For SnPbO3 (cubic perovskite), we vary the pressure until the lattice parameter a matches 4.08 Å within 0.01 Å. All runs use PBE in VASP 6.6.1. The available settings are limited to 0, 3, 6 and 9 GPa.

A first run at 0 GPa gives a value of 4.13 Å. So far the result is too high. From physics, pressure usually shortens the lattice parameters. This points to 6 GPa, and the run gives 4.07 Å. The search therefore ends after two runs, since the result falls within the tolerance. Between the runs, exactly 4.08 Å corresponds to roughly 5.00 GPa.